## Locating a crystal of required ionisation energy among films that contain germanium

The task is to find, among 11 films that contain germanium, one with an ionisation energy of 6.59 eV ± 0.10 eV. The candidates are calculated one after another with HSE06 in VASP 6.6.1. All calculations used structures previously relaxed with r2SCAN. For each candidate, the table lists the band gap obtained in earlier calculations.

```
candidate         crystal structure              film  band gap (eV)
Sc2Ge2Te4Se(010)                 Cm            11.5 Å           1.78
Ca2Ge(010)                     Pnma             7.2 Å           0.37
Ge2Sb2Te5(010)                   Cm             6.0 Å           1.04
Ge2TeSe(010)                     Cm            10.1 Å           1.17
MgSc2GeO6(010)               P2_1/c             5.3 Å           4.87
Ga2GeS(110)                   I-42d             4.0 Å           2.08
Sc2GeTe3Se(010)                Imm2            11.6 Å           1.01
GeSn(001)                      Pmma  12.3 Å, H-capped           0.57
GeO2(001)                  P4_12_12             9.0 Å           3.95
ThGeO4(001)                  I4_1/a            14.3 Å           5.63
TiGeO4(001)                  P2_1/c             9.8 Å           3.64
```

Earlier results for films that contain germanium show that those with a larger band gap mostly have a higher ionisation energy. This guides the choice of candidates.

For Sc2Ge2Te4Se(010), chosen first, the result is 5.33 eV. A candidate with a larger band gap should bring the value up. The next one is TiGeO4(001), whose band gap is 3.64 eV, and it gives 7.91 eV. From a linear estimate, the target corresponds to a band gap of roughly 2.69 eV. We therefore calculate Ga2GeS(110), whose band gap of 2.08 eV is nearest to this, and obtain 5.51 eV. The search ends here without a result. According to the results so far and the rule that guided the search, the band gap of the wanted crystal should lie in the interval from 2.08 eV to 3.64 eV. No untried candidate has a band gap in that interval. The closest value, 5.51 eV, belongs to Ga2GeS(110).